At which thickness of a film with (11-20) faces does the electron affinity of MgCdTe2 (P3m1) reach 3.478 eV, within 0.030 eV? We answer this with calculations using LDA in SIESTA. Runs are available at 4.6, 6.9, 9.1 and 11.4 Å and at no other settings.

To begin, we try 11.4 Å. The result is 3.714 eV. The value from the first run, made at the end of the range, is too high. The remaining settings all lie on one side, so 9.1 Å comes next. It yields 3.647 eV. We are closer but not there yet. A run further on, at 6.9 Å, gives 3.469 eV. We are now close enough to the target of 3.478 eV, and the search is complete after three runs.